Using SCAN in GPAW, we calculate the band gap of one candidate at a time, looking among 12 crystals that contain beryllium for one that gives 3.78 eV within 0.20 eV. The geometry of each crystal comes from an earlier relaxation with PBE, a separate method.

Each candidate's mean atomic mass is known in advance and appears in the table.

| candidate | structure | mean atomic mass (u) |
|---|---|---|
| BeCdSeS | P3m1 | 58.1 |
| La2Be3As2P2 | Amm2 | 57.4 |
| BeCd3Se2S2 | P3m1 | 71.0 |
| BeCdTeSe | P3m1 | 82.0 |
| BeS | wurtzite | 20.5 |
| La2Be3As4 | P-6m2 | 67.2 |
| Zn2BeHgS4 | P3m1 | 58.6 |
| BeSe | wurtzite | 44.0 |
| Be3CdSe2S2 | P3m1 | 45.2 |
| Be3HgSeS3 | P3m1 | 50.3 |
| BeO | wurtzite | 12.5 |
| BeTe | wurtzite | 68.3 |

A useful pattern from earlier results: among crystals that contain beryllium, a higher mean atomic mass mostly comes with a smaller band gap. We will use this as a guide.

1. We start with Zn2BeHgS4. The calculation gives 1.37 eV.
2. Too low. The next candidate should have a lower mean atomic mass, so we take BeSe, at 44.0 u, and get 3.74 eV.

We are now close enough to the target of 3.78 eV, and this crystal is the one we wanted.